**Matching a wanted electronic permittivity within crystals that contain titanium: a computational search**

Among 10 crystals that contain titanium, we look for an electronic permittivity of 8.0, allowing 0.2. Candidates are calculated one after another with PBEsol in Quantum ESPRESSO 7.5. We used structures previously relaxed at the PBE level. We start from the minimum direct gap of the candidates, as found in earlier calculations.

\begin{tabular}{lr}
\hline
candidate & minimum direct gap (eV) \\
\hline
PbTiO3 (Amm2) & 2.577 \\
SrTiO3 (cubic perovskite) & 2.151 \\
TiO2 (Fd-3m) & 3.229 \\
TiO2 (I4\_1/amd) & 2.378 \\
TiO2 (P4\_2/mnm) & 1.809 \\
HfTiO4 (F-43m) & 4.019 \\
TiO2 (P6\_222) & 3.396 \\
NaTiTlF6 (F-43m) & 3.874 \\
ZrTiO4 (I-4m2) & 2.469 \\
TiSiO4 (F-43m) & 4.264 \\
\hline
\end{tabular}

Earlier results for crystals that contain titanium show that those with a larger minimum direct gap mostly have a lower electronic permittivity, which guides our choice among them.

The first candidate is TiSiO4, with an electronic permittivity of 2.6. The result is below the target. Next is SrTiO3, with a smaller minimum direct gap of 2.151 eV, giving 6.4. The value is too low, and TiO2 (P4_2/mnm), having a smaller minimum direct gap of 1.809 eV, is therefore examined. It gives 8.0. This is the crystal we were after, which completes the search.